To find the pressure that gives LiO (P6_3/mmc) a density of 2.52 g/cm³ (within 0.01 g/cm³), we ran a series of BLYP+D3(BJ) calculations in SIESTA. Only the settings 0, 1.5, 3, 4.5 and 6 GPa can be used here, so any value in between has to be judged from these runs.

At 0 GPa, the result is 2.43 g/cm³. The current value is too low, and pressure raises the density. This points to 1.5 GPa as the next setting. The run gives 2.47 g/cm³. From a linear estimate through the last two points, the target should be reached at roughly 3.4 GPa. Running at the nearest setting, 3 GPa, gives 2.52 g/cm³. That result is close enough to the target, and the search ends.